At which biaxial strain in the (001) plane does the in-plane stress of Ta2O5 (Pmmn) come to −10.418 GPa, within 1.000 GPa? We answer this with calculations using SevenNet-0 in SevenNet. Only the settings -2.4, -1.2, +1.2 and +2.4 % were available for the calculations.

The first run, at +2.4 %, gives 11.312 GPa.
The value so far is too high. Since more stretching needs more tensile stress, the next setting should lie on the side that corrects this, so we try +1.2 %, which gives 6.007 GPa.
Drawing a straight line through the last two results, we expect the target at about −2.5 %. The nearest setting we can use is −2.4 %. It gives −10.184 GPa.
The result is within the tolerance, so the search is complete after three runs in total.

Below is the full list of runs from this part of the work, in chronological order.

| strain (%) | in-plane stress (GPa) |
|---|---|
| 2.4 | 11.312 |
| 1.2 | 6.007 |
| −2.4 | −10.184 |